Finding the share of Zn replaced by Cd at which ZnS (zinc blende) reaches a target lattice parameter a

We search for the share of Zn replaced by Cd at which the lattice parameter a of ZnS (zinc blende) equals 5.83 Å within 0.02 Å, using PBEsol in VASP 6.6.1. Runs can only be done at 0, 25, 50, 75 and 100 %. Nothing in between is available.

Starting at 75 %, the calculation returns 5.71 Å.

Too low so far, and one run alone gives no direction. At 100 %, the second run yields 5.83 Å.

That is close enough to the target of 5.83 Å, so the search stops here after two runs.